Here we search for the pressure that brings the volume per atom of Cu (fcc) to 11.166 Å³, to within 0.020 Å³. Each trial is a calculation with PBEsol in VASP. Only 0, 1.5, 3, 4.5 and 6 GPa are available as settings for the runs, and any answer must be chosen from among them.

At 6 GPa, the starting point of the search, the result is 10.982 Å³.

With a value that is too low, we can use what physics tells us to pick the next setting. In this case pressure lowers the volume per atom, which points toward 3 GPa, and that setting gives 11.161 Å³.

That result is close enough to the target, 11.166 Å³, and the search ends after two runs.